The aim here is to find the biaxial strain in the (010) plane that gives Al3InAs2P2 (Pmm2) a maximum zone-centre phonon frequency without LO shift of 432 cm⁻¹, within 1 cm⁻¹. All runs use PBEsol, in VASP. Runs are available only at -1.5, 0, +1.5 and +3 %.

The first run, at 0 %, gives 426 cm⁻¹.
The result is too low, but one run cannot show which way to move. A second run at -1.5 % gives 432 cm⁻¹.
This meets the target of 432 cm⁻¹ within the tolerance. The search is complete.